The aim is to establish, by PET-OMat-S+D3(BJ) calculations in UPET, the strain along [0001] under uniaxial stress at which the c-axis lattice thermal conductivity at 300 K of GaCuO2 (R-3m) equals 32.82 W/(m K) to within 0.20 W/(m K). Calculations can only be run at the following settings: 0, +1.2, +2.4 and +3.6 %.

At +1.2 % the result is 34.10 W/(m K). The result exceeds the target, but one run cannot show the trend. A second run at +3.6 % gives 30.87 W/(m K). Drawing a straight line through the two most recent results puts the target near +2.2 %. At +2.4 %, the closest available setting, the result is 32.70 W/(m K). This is within tolerance of the target, so the search ends after three runs.